For MgPb2Se3 (P-3m1), we seek the biaxial strain in the (0001) plane that yields a minimum direct gap of 0.85 eV to within 0.01 eV, by means of r2SCAN calculations in GPAW 26.7.0. Runs are available exclusively at -2.4, -1.2, 0, +1.2 and +2.4 %, and no intermediate settings were examined.

An initial run at 0 % yields 0.95 eV.

This exceeds the target, and a single run does not indicate the direction of change, so a second run is performed at -1.2 %, giving 1.01 eV.

The last two runs, joined by a straight line, indicate a setting of about +2.0 %. The nearest available choice is +2.4 %, returning 0.85 eV.

Agreement with 0.85 eV is thus achieved within the tolerance, concluding the search after three runs.